Which of the crystals that contain phosphorus meets a target band gap

Which of 11 crystals that contain phosphorus has a band gap of 0.277 eV, within 0.050 eV? The band gap is calculated with LDA in FLEUR, one candidate at a time. Structure relaxation was done separately, with PBEsol, ahead of the calculations reported here.

Here is the mean atomic mass of every candidate, which is known beforehand.

\begin{tabular}{lrr}
\hline
candidate & structure & mean atomic mass (u) \\
\hline
GaIn3AsP3 & Pmm2 & 72.75 \\
Bi4PIO4 & C2/m & 105.78 \\
AlGa2P3 & P3m1 & 43.23 \\
InBP2 & R3m & 46.89 \\
Al2GaBi2P & Imm2 & 95.44 \\
GaInSbP & Pmm2 & 84.32 \\
GaTlAsP & Pmm2 & 95.00 \\
Al2AsP & P-4m2 & 39.96 \\
B2AsP & P3m1 & 31.88 \\
Al3AsP2 & P3m1 & 36.30 \\
AlIn2Sb2P & P3m1 & 88.52 \\
\hline
\end{tabular}

For crystals that contain phosphorus, earlier data suggest the mean atomic mass and the band gap mostly move in opposite directions: a higher mean atomic mass usually means a smaller band gap. This steers the search.

1. For the first candidate, B2AsP, the calculated band gap is 0.950 eV.
2. Too high, so the next pick has a higher mean atomic mass. That is GaIn3AsP3, at 72.75 u, and it comes out at 0.256 eV.

That matches 0.277 eV closely enough, so this crystal is the one.